# Selecting from sheets that contain selenium by minimum direct gap

The minimum direct gap should be 1.759 eV, within 0.050 eV. Candidates: 12 sheets that contain selenium, calculated in turn with PBE+D3(BJ) in VASP 6.6.1. From earlier calculations, the mean nearest-neighbour distance of each candidate is known:

| candidate | form | mean nearest-neighbour distance (Å) |
|---|---|---|
| MoSe2 | turned 180°, Se over Mo | 2.5295 |
| GaSe | turned 180°, Se over Se | 2.4613 |
| ScBiTeSe2 | turned 180°, Te over Sc | 2.8302 |
| GaSbTeSe2 | 2 layers | 2.7633 |
| Sb2TeSe2 | turned 180°, Se over Sb | 2.9065 |
| WSe2 | parallel, Se over Se | 2.5378 |
| SnSeS | turned 180°, S over S | 2.6419 |
| PtSe2 | single layer | 2.5167 |
| W2Se3S | 3 layers | 2.4722 |
| Zr2TiSe3S3 | 2 layers | 2.5106 |
| ZrSeS | turned 180°, Se over Zr | 2.6015 |
| BiSbSe3 | turned 180°, Se over Sb | 2.8604 |

In earlier results for sheets that contain selenium, mean nearest-neighbour distance and minimum direct gap mostly move in opposite directions: a larger mean nearest-neighbour distance goes with a smaller minimum direct gap. The next candidate is chosen on that basis. The first candidate is W2Se3S. Its minimum direct gap comes out as 1.020 eV. The result is too low. Moving to a smaller mean nearest-neighbour distance, GaSe at 2.4613 Å gives 1.728 eV. The result is close enough to 1.759 eV, and the search ends with this crystal.